## Screening films with (100) faces for a specified ionisation energy

Among 12 films with (100) faces, a crystal is sought with an ionisation energy of 5.24 eV, within a tolerance of 0.10 eV. The ionisation energy of each candidate is calculated in turn with PBEsol, using VASP. Earlier calculations provide the band gap for every candidate, as given in the following table.

```
candidate        crystal structure    film  band gap (eV)
BaCO3(100)                    C2/m   6.7 Å          3.901
AlGaInAs3(100)                Imm2   8.2 Å          0.899
Ba2CdAs2(100)               Cmc2_1   9.1 Å          0.525
LiBeAs(100)                 P4/nmm   3.7 Å          1.417
Al4InAs2P3(100)               Imm2   8.0 Å          1.074
NaLiAsPN4(100)                 I-4   9.9 Å          1.272
HfSiO4(100)                 Pmn2_1   8.9 Å          3.160
Cd4HgTe5(100)                  I-4  20.5 Å          0.631
YAlO3(100)                    Pnma   8.0 Å          3.504
AlGaO3(100)                   C2/m  17.5 Å          3.141
Sc2AlN3(100)                Cmc2_1   5.3 Å          0.851
MgPbO2(100)                 P4/nmm   4.0 Å          1.850
```

Among films with (100) faces, a larger band gap has in earlier results mostly gone together with a higher ionisation energy. The search draws on this tendency.

Ba2CdAs2(100) is calculated first and gives 3.46 eV.

Being too low, this value points to a crystal with a larger band gap. AlGaO3(100), with 3.141 eV, is calculated next and gives 6.84 eV.

A straight line through the preceding two results meets the target at a band gap of approximately 1.903 eV. The candidate closest to this is MgPbO2(100), with 1.850 eV, and it yields 4.79 eV.

On the basis of the results obtained so far and the criterion that guided the search, the desired crystal would be expected to have a band gap between 1.850 eV and 3.141 eV. None of the remaining candidates falls within this interval, and the search therefore ends without a match. The closest result was that of MgPbO2(100), at 4.79 eV.